The task is to find which of 15 crystals of three elements has a band gap of 6.58 eV, within 0.30 eV. The band gap is calculated for one candidate at a time, with LAK in VASP. The crystal structures had been relaxed beforehand with a different method, PBE.

The table below gives the mean atomic mass of each candidate, which is already known.

| candidate | structure | mean atomic mass (u) |
|---|---|---|
| TaNbN2 | C2 | 75.47 |
| SnPb2Se3 | P-3m1 | 128.34 |
| BaMgSe2 | R-3m | 79.89 |
| GaIn3N4 | Pm | 58.78 |
| CaTiO3 | I4/mcm | 27.19 |
| Hg2AsF | P-6m2 | 123.78 |
| Co2SiGe | P2_1 | 54.65 |
| Si5GeC6 | P31m | 23.76 |
| KScO2 | R-3m | 29.01 |
| AlH3O3 | P2_12_12_1 | 11.14 |
| LiBO2 | I-42d | 12.44 |
| NbVC2 | P-6m2 | 41.97 |
| WMo2Si6 | C222 | 60.47 |
| MoSiN2 | P3m1 | 38.01 |
| GaIn3O6 | R3 | 51.02 |

Since earlier results for crystals of three elements show that a higher mean atomic mass mostly comes with a smaller band gap, we choose the next candidate with this in mind. We start with Si5GeC6 and obtain a band gap of 3.23 eV. That is too low, so the next candidate should have a lower mean atomic mass: AlH3O3, with 11.14 u, which gives 6.50 eV. This is the crystal we were looking for, so the search ends here after two runs.